This search looks for a crystal with a volume per atom of 14.1 Å³, within 0.2 Å³, among 13 crystals that contain oxygen. The volume per atom is calculated with PBEsol in VASP 6.6.1, one candidate at a time.

For all candidates, the mean atomic mass is known in advance. It is listed in the following table.

```
candidate               mean atomic mass (u)
ZrO2 (I4_1/amd)                           41
LuScO3 (I4/mcm)                           54
LiSn2BiO6 (R3)                            55
Ca2FeO3 (Immm)                            31
SrHfO3 (P6_3/mmc)                         63
BaW2O6 (P-31m)                            67
Mg3NiO4 (Pm-3m)                           24
KHf2AsO6 (Amm2)                           57
Cs2TeSeO8 (I-4m2)                         50
AlCuSn2O6 (R3)                            42
ScTlCu2O4 (P-6m2)                         55
Sc2TiAlO6 (P4/mmm)                        26
Ba2Ca2CdPd3O8 (P4/mmm)                    57
```

In earlier results for crystals that contain oxygen, the mean atomic mass and the volume per atom mostly rise together. Candidates with a higher mean atomic mass are therefore expected to have a larger volume per atom. This guides the choice. ScTlCu2O4 is calculated first. It gives 13.8 Å³. The result lies below the target. The search moves to a higher mean atomic mass. The next candidate is KHf2AsO6, with 57 u. It yields 13.7 Å³. For KHf2AsO6, the value went the wrong way. The mean atomic mass alone does not determine the result. The search goes on. Since the value is too low, the next crystal needs a higher mean atomic mass. SrHfO3 has a mean atomic mass of 63 u. Its calculated value is 14.3 Å³. This crystal is the one that was looked for. The search ends here.